Required biaxial strain in the (001) plane for a target band gap in CaF2 (fluorite)

This memo tracks a search on CaF2 (fluorite). The biaxial strain in the (001) plane is varied until the band gap is 7.281 eV within 0.005 eV. All runs use PBE+D3(BJ) in VASP 6.6.1. The run grid is fixed at -3, -2, -1 and 0 %. Points between these settings cannot be run.

Run 1 at −3 % gives 7.328 eV.

Too high on the first run, which used an end setting. The remaining settings all lie on one side. Next: −1 %. Result: 7.282 eV. The target was 7.281 eV. This result is within the tolerance, so the search stops.